Among 10 crystals of space group P2_1/c, the search looks for one whose density comes to 5.3 g/cm³, give or take 0.3 g/cm³, calculating candidates one by one with PET-OMAD-S in UPET.

Each candidate comes with a known mean atomic mass, collected in the table below.

| candidate | mean atomic mass (u) |
|---|---|
| Pt5Te4 | 165.09 |
| Pt5S4 | 122.63 |
| CsBSe3 | 76.13 |
| ZrHfS4 | 66.33 |
| Pt5Se4 | 143.48 |
| CuTe2I | 111.41 |
| NaSb | 72.38 |
| AgP2 | 56.61 |
| WS2 | 82.65 |
| CO2 | 14.67 |

Past results for crystals of space group P2_1/c suggest that a higher mean atomic mass mostly comes with a higher density. The search leans on that tendency when picking candidates.

First in line is CO2, with a calculated density of 3.3 g/cm³.

That is too low, so the next candidate should have a higher mean atomic mass: AgP2, with 56.61 u. It gives 5.1 g/cm³.

This result is close enough to the target of 5.3 g/cm³, which makes this crystal the one sought.